Among 9 crystals that contain titanium, we look for one with a maximum atomic spin moment of 0.875 μB within 0.030 μB, calculating candidates one at a time with r2SCAN+rVV10 in VASP. All crystal structures were relaxed beforehand with PBE+D3(BJ).

Earlier calculations give the following values of density of states near the Fermi level for the candidates.

```
candidate          DOS within 0.2 eV of the Fermi level (states/eV per atom)
TiBr3 (R-3)                                                             0.71
TiPS3 (R-3)                                                             0.24
TiPtTe4 (P2/m)                                                          0.45
LiTi3O6 (P-3m1)                                                         0.54
ZrTiBr3Cl3 (P31m)                                                       0.38
TiMoTeS3 (P3m1)                                                         0.48
TiMoTe2S2 (P-6m2)                                                       0.62
TiVSeS3 (P3m1)                                                          0.16
TiVS4 (P-3m1)                                                           0.24
```

Previous results for crystals that contain titanium link a higher density of states near the Fermi level mostly to a smaller maximum atomic spin moment, and the choice is based on this.

The search begins with TiVSeS3, with a maximum atomic spin moment of 1.042 μB.

Since the result is too high, we turn to a higher density of states near the Fermi level and take TiPS3 (0.24 states/eV per atom). It gives 0.848 μB.

This is the crystal sought, and the search ends.